The task is to find, among 11 crystals of two elements, a crystal with a density of 15.350 g/cm³, within 0.500 g/cm³. The density is computed for one candidate after another, using PBEsol in VASP. We already have the mean atomic mass for each crystal. It is shown in the table.

| candidate | structure | mean atomic mass (u) |
|---|---|---|
| GaMo3 | Pm-3n | 89.39 |
| Ca3P4 | Fdd2 | 34.88 |
| ZnCu6 | R-3m | 63.81 |
| GaBi | zinc blende | 139.35 |
| Ta2Rh | I4/mcm | 154.94 |
| Cd2Au3 | C2/m | 163.15 |
| Al5Ni | I4/mcm | 32.27 |
| TiZn2 | P6_3/mmc | 59.54 |
| CrB | Cmcm | 31.40 |
| Ni3Pd | P-6m2 | 70.62 |
| NaLi3 | Fm-3m | 10.95 |

For crystals of two elements, earlier results link the mean atomic mass to the density. A higher mean atomic mass mostly comes with a higher density. The search follows this trend. The search begins with Ca3P4, which gives 2.683 g/cm³. That value is too low. A higher mean atomic mass should help, so we try Cd2Au3 (163.15 u). The result is 15.114 g/cm³. That is close enough to 15.350 g/cm³. This crystal is our answer.